Which strain along [010] under uniaxial stress brings the band gap of Si2PbC3 (Imm2) to 2.09 eV, within 0.01 eV? PBE0@PBE calculations in GPAW 26.7.0 are made at several settings to find out. Structures used here come from an earlier relaxation with PBE. The available settings are limited to 0, +0.8, +1.6 and +2.4 %.

At 0 %, the first result is 2.18 eV. The starting setting lay at the limit of the range, and its value exceeded the target. All remaining candidates lay on one side of it. +0.8 % was tried next and gave 2.09 eV. This lies within the tolerance of the target, so the search ends.